The task is to find a crystal with a band gap of 0.8 eV, within 0.1 eV. There are 8 films with (11-20) faces that contain arsenic to choose from. We calculate them one by one with LDA in SIESTA. For each candidate, earlier calculations provide the mean nearest-neighbour distance. The following table collects them.

```
candidate	crystal structure	film	mean nearest-neighbour distance (Å)
Hg2AsI(11-20)	R3m	8.9 Å	2.63
Al2Ga4Sb3As3(11-20)	–	8 Å, Sb at the surface	2.47
Ga3As2P(11-20)	P3m1	5.9 Å	2.39
CdSnAs2(11-20)	R-3m	4.0 Å	2.52
AlGaAsN(11-20)	P3m1	7.0 Å	2.01
InAs(11-20)	wurtzite	8.6 Å	2.60
BeGeAs2(11-20)	R3m	3.8 Å	2.24
AlGa2As3(11-20)	–	8 Å, As at the surface	2.43
```

We choose the next candidate with a rule from earlier results. For films with (11-20) faces that contain arsenic, the band gap is mostly larger when the mean nearest-neighbour distance is larger.

We start with AlGa2As3(11-20). The result is 1.1 eV. The value is above the target. Next comes BeGeAs2(11-20), whose mean nearest-neighbour distance is smaller at 2.24 Å. The result is 0.9 eV. This crystal meets the target of 0.8 eV. The search ends after two runs.